Which of 10 crystals that contain arsenic has a longitudinal speed of sound of 3.8 km/s, within 0.1 km/s? We calculate the longitudinal speed of sound for one candidate at a time, with MACE-MPA-0 in MACE 0.3.16. The table below shows the mean nearest-neighbour distance for each candidate, taken from earlier calculations.

| candidate | mean nearest-neighbour distance (Å) |
|---|---|
| SrZnAl2As (P3m1) | 2.65 |
| LaYRu4As4 (C2/m) | 2.60 |
| Al3In2As3P2 (R3m) | 2.45 |
| Al4B2As5P (Cm) | 2.25 |
| Na4ZnAsP (R3m) | 2.65 |
| Ni6BAs2 (P-62m) | 2.23 |
| Al2InBAs4 (Cm) | 2.33 |
| AlIn2As3 (I-4m2) | 2.59 |
| GaIn3As4 (P-43m) | 2.58 |
| AlIn3Sb2As2 (Cmm2) | 2.63 |

We draw on earlier results for crystals that contain arsenic. In these, a larger mean nearest-neighbour distance mostly means a lower longitudinal speed of sound. That steers the choice. First we calculate Al2InBAs4. We get 4.9 km/s. The result lies above the target. The next candidate needs a larger mean nearest-neighbour distance. We take GaIn3As4 (2.58 Å) and get 4.0 km/s. This is too high. So we pick a crystal with a larger mean nearest-neighbour distance: AlIn3Sb2As2, with 2.63 Å. It gives 3.8 km/s. This is within the tolerance of the target, and the search stops after three runs.